Choosing the biaxial strain in the (001) plane for a desired volume per atom in Cu6SbAsSe8 (Amm2)

This section determines the biaxial strain in the (001) plane for which Cu6SbAsSe8 (Amm2) attains a volume per atom of 22.027 Å³, to within 0.020 Å³, using r2SCAN calculations in VASP 6.6.1. Runs can be carried out only at -0.75, 0, +0.75 and +1.5 %, so the answer has to be found among these settings.

Starting at -0.75 %, the calculation returns 21.917 Å³. So far the value is too low. Since stretching a crystal usually gives it more volume, the next setting should lie on the side that corrects this, and +0.75 % was chosen. It gave 22.154 Å³. By a linear estimate from the two most recent runs, the target lies at about -0.05 %. The calculation at the nearest available setting, 0 %, gives 22.036 Å³. This result lies close enough to the target, so no further runs are needed.